The aim is a density of 3.36 g/cm³ (within 0.20 g/cm³) among 9 crystals of four elements. r2SCAN calculations in the unnamed plane-wave code treat one candidate at a time.

Below, the candidates are listed with their known mean atomic mass.

| candidate | mean atomic mass (u) |
|---|---|
| Ba2LiRuO6 (Fm-3m) | 47.87 |
| Be2SiSnP4 (I-4) | 36.09 |
| Ba2TiPbO6 (Amm2) | 62.57 |
| Ti4Al3CoCu8 (P4/mmm) | 52.48 |
| Ba3CaNb2O9 (P-3m1) | 52.12 |
| AlCdBiTe (R3m) | 118.99 |
| Al4GaAsP4 (R3m) | 37.65 |
| HfTa2Nb2C5 (Cm) | 78.63 |
| AlGa2SbAs2 (Imm2) | 73.01 |

Guided by earlier results for crystals of four elements, in which a higher mean atomic mass mostly accompanies a higher density, the search picks candidates accordingly.

1. We begin with HfTa2Nb2C5, obtaining 11.45 g/cm³.
2. Since the value is too high, Be2SiSnP4 is tried next, having a lower mean atomic mass of 36.09 u. It yields 3.29 g/cm³.

After two runs, Be2SiSnP4 is found to give 3.29 g/cm³, which meets the target.